This part concerns CaSnB2O6 (R-3). Using PBEsol calculations in VASP 6.6.1, I search for the pressure at which its band gap is 4.086 eV, give or take 0.030 eV. For this question I am limited to the settings 0, 3, 6 and 12 GPa, and I cannot place runs between them.

I started at 0 GPa, which gives 3.916 eV.

First run: extreme setting, value too low. Remaining settings lie on one side. Run at 3 GPa gives 4.085 eV.

This is within the tolerance, so I stopped the search after two runs.